The target is a volume per atom of 8.69 Å³ for SiGeO4 (P-42_1m), with a tolerance of 0.01 Å³, and the setting to be varied is the biaxial strain in the (100) plane. The calculations are done with PBEsol in VASP. For this question, the available settings are -1.6, -0.8, 0, +0.8 and +1.6 %. Runs at any setting in between cannot be made.

As a starting point, a run at 0 % yields 8.62 Å³. So far the value is too low. Since stretching a crystal usually gives it more volume, the next setting should lie on the side that corrects this, and +0.8 % was chosen. It gave 8.69 Å³. This is within the tolerance, and the search ends here after two runs.